We asked at which share of Ga replaced by Al the distance to the site's neighbours of Ga4FeCo3 (P4/mmm) reaches 2.492 Å, to within 0.001 Å, and answered this with PET-OMat-S calculations in UPET. Only the settings 0, 6.25, 12.5 and 25 % are accessible in these calculations.

The search begins at 0 %, with a result of 2.502 Å. Because the first run was made at an extreme setting and its value came out too high, the search can move in one direction only. With 6.25 %, the result is 2.501 Å. The value approached the target without reaching it, so the next run is further along, at 12.5 %. This yields 2.497 Å. A straight line through the last two runs reaches the target at about 20.3 %. The nearest available setting is 25 %, which gives 2.492 Å. With this, the target of 2.492 Å is met within the tolerance, and the search is finished after four runs.